In-plane stress of MgGa2GeN4 (Pmm2) as a function of biaxial strain in the (001) plane

The biaxial strain in the (001) plane required for MgGa2GeN4 (Pmm2) to have an in-plane stress of −4.8 GPa, within a tolerance of 0.4 GPa, is found through a series of PBEsol calculations in VASP 6.6.1. Calculations are available only at the settings -2, -1, +1 and +2 %.

A first calculation at +1 % yields 2.1 GPa. The value obtained so far is too high. Since more stretching needs more tensile stress, the next run uses −1 %, which gives −2.3 GPa. The last two runs, joined by a straight line, point to roughly −2.1 %. At −2 %, the closest setting that can be used, the result is −4.7 GPa. The setting −2 % satisfies the target, giving −4.7 GPa. In total, three runs were made.